For La2SbTe3 (P4/nmm), which share of Te replaced by P gives a lattice parameter a of 4.4878 Å, to within 0.0060 Å? Calculations with r2SCAN, run in the unnamed plane-wave code, will tell us. The runs are restricted to 0, 4.17, 8.33 and 16.67 %, and no other settings can be used.

Starting at 8.33 %, we obtain 4.4408 Å. The result is below the target. To find which way to go, we make a second run at 16.67 %, which gives 4.3779 Å.

That moved the value away from the target. We therefore try the other side, at 0 %, and obtain 4.4889 Å. This is within the tolerance, so the search stops here. For exactly 4.4878 Å, interpolation between the runs gives about 0.19 %.